## Tuning the volume per atom of AlNi (CsCl type) by pressure

This entry determines the pressure at which the volume per atom of AlNi (CsCl type) reaches 11.29 Å³, within 0.04 Å³, using MEAM calculations in LAMMPS. Calculations are available only at the following settings: 0, 4, 8 and 12 GPa.

At 0 GPa, the starting point, the result is 11.91 Å³. So far the result is too high, and pressure lowers the volume per atom. The search therefore moves to 4 GPa, which gives 11.63 Å³. A straight line through the last two runs reaches the target at about 8.9 GPa. The nearest available setting is 8 GPa, which gives 11.38 Å³. Moving further in the same direction, to 12 GPa, gives 11.16 Å³. The search ends without a match. The target of 11.29 Å³ falls between the results for 8 GPa and 12 GPa, two neighbouring settings, and neither is within the tolerance. 8 GPa is closer, with 11.38 Å³, and a straight line between the results meets the target at about 9.6 GPa.